## Search over strain along [001] under uniaxial stress for the product of resistivity and mean free path of TaC (rock salt)

At which strain along [001] under uniaxial stress does the product of resistivity and mean free path of TaC (rock salt) reach 6.946 ×10⁻¹⁶ Ω m², within 0.020 ×10⁻¹⁶ Ω m²? Calculations with PBEsol in the unnamed code answer this. Values are available at 0, +1.2, +2.4 and +3.6 %. Other settings have no entries.

We start at 0 %. This gives 6.901 ×10⁻¹⁶ Ω m².

At the end setting of the first run, the value was too low. So the search can only move one way. +1.2 % comes next, with a result of 7.017 ×10⁻¹⁶ Ω m².

No setting meets the target. 0 % and +1.2 % are neighbours, and the target of 6.946 ×10⁻¹⁶ Ω m² lies between their results. Neither result is within the tolerance. The closest is 0 %, with 6.901 ×10⁻¹⁶ Ω m². A straight line between the two results reaches 6.946 ×10⁻¹⁶ Ω m² at about +0.5 %.